Calculations with PBEsol, done in Quantum ESPRESSO, are used to find the biaxial strain in the (10-10) plane at which the phonon-limited hole mobility at 300 K normal to the strained plane of ZnSiN2 (P3m1) comes to 30.35 cm²/(V s), within a tolerance of 2.00 cm²/(V s). For the mobility, the bands were fitted to HSE06 in VASP, and the electron–phonon couplings come from a GGA in Quantum ESPRESSO. For reference, the available settings are -1, 0, +1 and +2 %, and no others.

The search starts at 0 %, with a result of 37.48 cm²/(V s). The value is above the target, and a single run cannot tell the direction, so we try +1 % next. The result is 72.20 cm²/(V s). The last step went the wrong way, so the next run is at -1 %, on the other side. It gives 29.52 cm²/(V s). That is close enough to the target of 30.35 cm²/(V s), and the search stops here. An interpolation between the runs places an exact value of 30.35 cm²/(V s) at roughly -0.90 %.